The question here is which of 13 crystals that contain aluminium has a formation energy of -0.8668 eV/atom, within 0.0300 eV/atom, with the formation energy calculated for one candidate at a time at the PBEsol level in VASP 6.6.1. For each of the candidates, the volume per atom has already been calculated in earlier work, and these values are collected in the table below.

```
candidate	structure	volume per atom (Å³)
AlInBi2	P3m1	34.856
TiAl5	C2/m	16.059
Al2B2PN3	P3m1	9.811
BaSrAl2As2	Pm	26.998
Al3Ga3Sb2As4	P3m1	24.827
SrAl2Bi2	P6_3/mmc	31.572
Al8CoNi4Cu	P2/m	13.025
ZnAl4CuO8	F-43m	9.464
Al2GaPt2	P3m1	15.938
Al4P3N	P-43m	17.366
Zr3Hf3AlSn	R3	20.784
Al2Pt9Ge	P4/mmm	14.659
Al2GaAs3	Cc	22.852
```

Earlier results for crystals that contain aluminium show that those with a larger volume per atom mostly have a higher formation energy, and this trend guided the choice of candidates. The first calculation, for AlInBi2, returns 0.1028 eV/atom. The value lies above the target, which points to a candidate whose volume per atom is smaller. For Al2GaAs3, with 22.852 Å³, the result is -0.3914 eV/atom. A straight line through the last two points indicates a volume per atom of about 11.305 Å³, and Al2B2PN3, whose volume per atom of 9.811 Å³ is the nearest among the rest, returns -0.8693 eV/atom. This crystal is therefore the one that was sought, and the search ended there.